# Identifying which of the crystals of space group P31m meets a set density

This search looked for a crystal among 10 crystals of space group P31m whose density was 3.343 g/cm³ to within 0.300 g/cm³. Each candidate was calculated separately with PBEsol in VASP. For each candidate, the mean atomic mass was known beforehand:

```
candidate	mean atomic mass (u)
Pb3SeS2	127.45
Ta3Nb2VN6	71.97
Mg5ZnO6	23.57
Al3Ga2BN6	26.27
AlGa9In2N12	43.84
Ta2WMo3C3N3	75.97
ScAl2Ga3N6	32.68
Sr3Al6InCd2Sb3	75.31
AlGa2In9N12	57.00
Mg3Zn2CdO6	34.34
```

Among crystals of space group P31m, a higher mean atomic mass had mostly gone with a higher density in earlier results, and the choice was guided by this. Starting with AlGa2In9N12, the result was 6.584 g/cm³. Being too high, the value called for a crystal with a lower mean atomic mass. Mg5ZnO6, at 23.57 u, was chosen and gave 3.302 g/cm³. This crystal was within the tolerance of the target, and the search ended after two runs.